Target: a formation energy of -1.4165 eV/atom ± 0.0400 eV/atom, among 12 crystals that contain zirconium. Each formation energy is calculated individually with r2SCAN in the unnamed plane-wave code.

The table lists the mean nearest-neighbour distance of each candidate, taken from earlier calculations.

```
candidate   structure  mean nearest-neighbour distance (Å)
ZrTiGe2O6        Pmm2                               1.9421
ZrZnN2           P3m1                               2.0354
ZrTaNb2N4       P-6m2                               2.2074
ScZrHg6         P-6m2                               3.0234
Zr2TaNbN4       P-6m2                               2.2267
Zr2NbMo3N6       P3m1                               2.1767
Zr2AlRh4As       R-3m                               2.6354
Zr2PdSb3        P-4m2                               2.9133
ZrTiIrMo        F-43m                               2.7765
ZrMoSiN           R3m                               2.2885
ZrTaN2          P-6m2                               2.2245
Zr3NbC2N2        R-3m                               2.2795
```

The choice of candidate follows a trend seen in earlier results for crystals that contain zirconium: a larger mean nearest-neighbour distance mostly comes with a higher formation energy.

1. The search begins with Zr2TaNbN4, whose formation energy is -1.5643 eV/atom.
2. That is too low, so a crystal with a larger mean nearest-neighbour distance comes next: ZrMoSiN, with a mean nearest-neighbour distance of 2.2885 Å. It gives -0.5831 eV/atom.
3. Too high. The next candidate, Zr3NbC2N2, has a smaller mean nearest-neighbour distance of 2.2795 Å and gives -1.4458 eV/atom.

This crystal matches the target of -1.4165 eV/atom, and the search ends after three runs.